WO3 (ReO3 type): locating a target minimum direct gap as a function of biaxial strain in the (110) plane

A target minimum direct gap of 1.506 eV for WO3 (ReO3 type), within 0.010 eV, is approached by varying the biaxial strain in the (110) plane, with each run computed using PBE in VASP 6.6.1. Calculations were restricted to -3, -2, -1 and 0 %.

At 0 %, a value of 1.647 eV is obtained.
The value from the first run at an extreme setting was found to be too high, which left settings on one side only. -2 % was taken next and gave 1.506 eV.
The result falls within the tolerance, and the search was terminated at this point.